The task is to find, among 11 crystals of space group P-6m2 that contain sulfur, one with an elastic constant C11 of 191.0 GPa to within 5.0 GPa. I run PBE+D3(BJ) in VASP for one candidate after another.

For each candidate, the mean nearest-neighbour distance from earlier calculations is:

| candidate | mean nearest-neighbour distance (Å) |
|---|---|
| WMoSe2S2 | 2.47 |
| WMoS2O2 | 2.23 |
| TiMoS4 | 2.41 |
| TaMoSe2S2 | 2.50 |
| WSeS | 2.47 |
| Mo3SnS8 | 2.45 |
| In2SeS | 2.60 |
| ZrWS4 | 2.49 |
| ZrMoS4 | 2.48 |
| ReTeS | 2.55 |
| HfMoS4 | 2.47 |

Earlier results for crystals of space group P-6m2 that contain sulfur show that those with a larger mean nearest-neighbour distance mostly have a smaller value of elastic constant C11. I use this to choose the next candidate. My first run is for WSeS, and the result is 228.0 GPa. Above the target. A crystal with a larger mean nearest-neighbour distance comes next, TaMoSe2S2 with 2.50 Å, giving 192.3 GPa. The result lies within the tolerance, so this crystal is the one sought.